Screening crystals with the rock-salt structure by Debye temperature

Which of 12 crystals with the rock-salt structure comes to a Debye temperature of 518.53 K, within 10.00 K, is found by calculating the candidates one after another with PET-MAD-S 1.6 in UPET. We already know the mean atomic mass of all candidates. The table lists it.

| candidate | mean atomic mass (u) |
|---|---|
| YAs | 81.91 |
| AlAs | 50.95 |
| CdO | 64.20 |
| HfC | 95.25 |
| GeS | 52.34 |
| LuS | 103.52 |
| LaBi | 173.94 |
| YN | 51.46 |
| GaS | 50.89 |
| YSb | 105.33 |
| ZnO | 40.69 |
| YP | 59.94 |

The choice of candidates is guided by what earlier results show for crystals with the rock-salt structure: a higher mean atomic mass usually comes with a lower Debye temperature. For LaBi, tried first, the Debye temperature is 170.67 K. Since the value falls short, the search moves to CdO, whose mean atomic mass of 64.20 u is lower. It gives 368.13 K. To bring the value up toward the target, we take ZnO, with a lower mean atomic mass of 40.69 u. Its result is 514.34 K. That result lies within the tolerance, which makes this crystal the one being sought. The search ends after three runs.